**Finding the share of Ti replaced by Nb that gives BaTiO3 (cubic perovskite) a chosen mean nearest-neighbour distance**

For BaTiO3 (cubic perovskite), I searched for the share of Ti replaced by Nb that gives a mean nearest-neighbour distance of 2.185 Å within 0.002 Å, using calculations with PBE in VASP 6.6.1. Runs were possible only at 0, 33.3, 66.7 and 100 %, so I had to choose from these values.

At 100 %, where I began, the value came out as 2.235 Å. I began with the extreme setting, but the value it gave was too high. All remaining settings lay on one side of it. With 66.7 % I obtained 2.212 Å. I drew a straight line through my last two results, which crosses the target near 28 %. The nearest setting available was 33.3 %, giving 2.190 Å. To go further in the same direction, I ran 0 % next and obtained 2.184 Å. At 0 % I got 2.184 Å, which meets the target, so the search ended here after four runs. From an interpolation between the runs, 2.185 Å itself would be reached at about 5.5 %.